**Finding the biaxial strain in the (001) plane that gives SiGe (zinc blende) its target maximum zone-centre phonon frequency without LO shift**

This memo tracks a search: for SiGe (zinc blende), what biaxial strain in the (001) plane brings the maximum zone-centre phonon frequency without LO shift to 443.71 cm⁻¹ within 0.70 cm⁻¹? Each run uses Tersoff in LAMMPS. We can run the calculations at -1.5, -0.75, 0, +0.75 and +1.5 % and at no other settings.

Starting point: 0 %, which gives 446.55 cm⁻¹. That is too high, and one run does not show which way to move, so the second run goes at +1.5 %. It gives 443.54 cm⁻¹. Close enough to the target of 443.71 cm⁻¹, so we are done after two runs.